## Setting the band gap of Ga4Se3S (P3m1) by adjusting the biaxial strain in the (0001) plane

At what biaxial strain in the (0001) plane does Ga4Se3S (P3m1) reach a band gap of 1.626 eV, to within 0.040 eV? Calculations with HSE06@PBE in GPAW answer this. Structures were not relaxed in these runs but taken from a prior relaxation with PBE+D3(BJ). We can run calculations at -2, -1, 0, +1 and +2 % and at no other settings.

The first run, at +1 %, gives 1.379 eV. Too low, then, and with one run there is no telling which direction helps. A run at +2 % follows and yields 1.125 eV. A straight line through the last two runs reaches the target at about 0.0 %. The nearest available setting is 0 %, which gives 1.634 eV. That is close enough to the target of 1.626 eV, and the search stops after three runs.